The goal is a mean nearest-neighbour distance of 2.507 Å for Cu3Pt (C2/m), give or take 0.002 Å. The question is what biaxial strain in the (100) plane gets there. We use PBEsol calculations in VASP to find out. Runs were possible at a fixed set of settings only. These were -2.25, -1.5, -0.75 and 0 %.

At 0 %, the calculation gives 2.548 Å.
It is known that stretching a crystal usually moves its atoms apart. With the value too high, the search turns to -0.75 %. The result there is 2.536 Å.
A straight line through the last two runs hits the target at about -2.56 %. The nearest available setting is -2.25 %. It gives 2.506 Å.
This is close enough to the target of 2.507 Å. The search stops after three runs.